# On the biaxial strain in the (100) plane required for a given volume per atom of GeO2 (rutile)

For GeO2 (rutile), the biaxial strain in the (100) plane is sought at which the volume per atom comes to 9.615 Å³, within 0.020 Å³. Each run is a calculation with LDA in SIESTA. The set of settings at which calculations were possible is limited to 0, +1.5, +3 and +4.5 %.

The search begins at 0 %, where the value obtained is 9.394 Å³. At this stage the result is too low. It is known that stretching a crystal usually gives it more volume, and the search therefore moves to +3 %. This setting gives 9.618 Å³. The result is therefore within the tolerance, and the search concludes. The runs, when interpolated, suggest that the value would equal 9.615 Å³ exactly at about +2.96 %.